We want the biaxial strain in the (110) plane at which the density of Ba2ZrSnO6 (P4/mmm) reaches 6.92 g/cm³, within 0.02 g/cm³, and we find it with rigid-ion Morse calculations in LAMMPS. We can only run calculations at -2.4, -1.2, 0, +1.2 and +2.4 %, so those are the settings we have to work with.

Running first at 0 %, we get 6.69 g/cm³. Right now we are too low. Here the physics helps: stretching a crystal usually lowers its density. That points us to -2.4 %, which gives 6.92 g/cm³. We now hit 6.92 g/cm³ within the tolerance, which finishes the search after two runs.